Which of the crystals that contain lithium has the wanted Young's modulus

Here the question is which of 15 crystals that contain lithium gives a Young's modulus of 149.7 GPa. A deviation of 5.0 GPa is allowed. The Young's modulus is calculated candidate by candidate, using SevenNet-0 in SevenNet 0.13.0.

We start from known values. Earlier calculations give the mean nearest-neighbour distance of all candidates, listed here.

```
candidate           mean nearest-neighbour distance (Å)
Li3AlGa2SO5 (P1)                                 1.9948
Li4NiF7 (F-43m)                                  1.8800
KLiNb2Se4 (P-3m1)                                2.7233
LiMn2Se4 (spinel)                                2.5152
Li2NbVO6 (Amm2)                                  1.8484
LiScTe2 (R3m)                                    2.7463
LiAlSiGeO6 (C2)                                  1.7357
Li5Al4 (P-3m1)                                   2.7360
Li4TaNb2BiO12 (R3)                               1.9743
Li3Sb (Fm-3m)                                    2.8339
LiAgO (P4/mmm)                                   2.0981
LiAlSe2 (R3m)                                    2.3746
Li3Co2AgO6 (C2/m)                                1.9418
Li2MgAg (P4/mmm)                                 2.8768
Ca4Li7Al (P2/m)                                  3.0774
```

The choice is guided by earlier results. In crystals that contain lithium, the mean nearest-neighbour distance and the Young's modulus mostly move in opposite directions. A larger mean nearest-neighbour distance points to a lower Young's modulus.

1. First comes Li5Al4. Its result is 42.3 GPa.
2. Too low. The next candidate needs a smaller mean nearest-neighbour distance. That is LiAlSiGeO6, at 1.7357 Å. Its result is 153.1 GPa.

This is the crystal we were looking for.